We're searching for the strain along [100] under uniaxial stress that gives CdHgS2 (Cm) a uniaxial stress of −0.239 GPa, plus or minus 0.050 GPa, by running PBEsol in VASP at several settings. We can only run the calculation at a fixed set of settings, namely -1, -0.5, +0.5 and +1 %.

Starting at +0.5 %, the result is 0.240 GPa. The current value is too high. It is known that more stretching needs more tensile stress. Following that, the next setting is −0.5 %, with a result of −0.237 GPa. That meets the target of −0.239 GPa within the tolerance. The search took two runs in total.